## ZnSnO3 (C2/m): strain along [010] under uniaxial stress required for a target band gap

Aim: find the strain along [010] under uniaxial stress at which ZnSnO3 (C2/m) has a band gap of 0.763 eV, within 0.006 eV. Calculations with PBEsol in Quantum ESPRESSO. Settings that can be run are limited to 0, +1.2, +2.4 and +3.6 %.

First run at +3.6 %: 0.717 eV. The starting setting was the end of the available range, and its value was too low. The search can move in one direction only. Next: +2.4 %, giving 0.744 eV.

Straight-line estimate: +1.6 %. Next run at the nearest available setting, +1.2 %. Result 0.773 eV. +1.2 % and +2.4 % are adjacent settings. The target 0.763 eV lies between their results, but neither is within tolerance. Closest: +1.2 %, with 0.773 eV. Linear interpolation between the two reaches the target at about +1.6 %.